Tuning the minimum direct gap of KLiTe (P4/nmm) by strain along [001] under uniaxial stress

For KLiTe (P4/nmm), which strain along [001] under uniaxial stress gives a minimum direct gap of 4.04 eV within 0.01 eV? Calculations with mBJ in VASP decide. The crystal structures were relaxed beforehand with PBEsol. The admissible settings are -1, 0, +1 and +2 %, and no others.

First run, at +2 %: 3.94 eV. Since the first run already sat at an end of the range and came out too low, every remaining candidate lies on one side of it. Next: 0 %. Result: 4.01 eV. The linear estimate is about -0.9 %, and the nearest setting available is -1 %. It gives 4.04 eV. That meets the target of 4.04 eV within the tolerance, so no further run is needed.